### A target minimum direct gap among crystals that contain sulfur

Among 12 crystals that contain sulfur, the aim is to find one with a minimum direct gap of 0.929 eV, within 0.040 eV, calculating one candidate at a time with TPSS in VASP. Relaxed structures were taken from a prior step with r2SCAN.

Each candidate's mean atomic mass is known in advance, as the following table shows.

| candidate | mean atomic mass (u) |
|---|---|
| KNiPS4 (P4_2/mnm) | 36.7 |
| TiSnS4 (P-4m2) | 49.1 |
| Zn6Te4SeS (P3) | 84.5 |
| BeS (wurtzite) | 20.5 |
| Zn4TeSeS2 (P3m1) | 66.5 |
| NaAlTeS (Pmm2) | 52.4 |
| OsS2 (Pnnm) | 84.8 |
| Hf3SnS8 (P2) | 75.9 |
| ScGe3H3S6 (R3m) | 35.2 |
| SnSeS (C2) | 76.6 |
| RuS2 (Pa-3) | 55.1 |
| Pb5Se2S3 (Immm) | 129.0 |

Earlier results for crystals that contain sulfur show that those with a higher mean atomic mass mostly have a smaller minimum direct gap. This guides the choice among the candidates. Starting with OsS2, the calculation gives 0.746 eV. Since the value is too low, a crystal with a lower mean atomic mass is chosen next. This is Zn6Te4SeS, with 84.5 u, and it gives 0.947 eV. Here the tolerance is met, and this crystal is the one that was looked for.